Goal: find the pressure that brings the maximum zone-centre phonon frequency without LO shift of H3CF (P2_1/c) to 3087.96 cm⁻¹ within 1.00 cm⁻¹, using PET-OMAD-S+D3(BJ) calculations in UPET 0.3.1. I can run the calculation at 0, 0.5, 1 and 1.5 GPa and at no other setting.

A first calculation at 0 GPa yields 3064.91 cm⁻¹. I began at one end of the available settings. The value was too low, so the only settings left to try were on one side, and I continued with 0.5 GPa. It gave 3074.54 cm⁻¹. A linear estimate from the last two points puts the target near 1.20 GPa. I ran the closest setting, 1 GPa, and got 3081.55 cm⁻¹. From the last two runs, a linear estimate points to about 1.46 GPa, so I chose 1.5 GPa as the nearest available setting. It gives 3087.94 cm⁻¹. That is within tolerance, so I stopped there.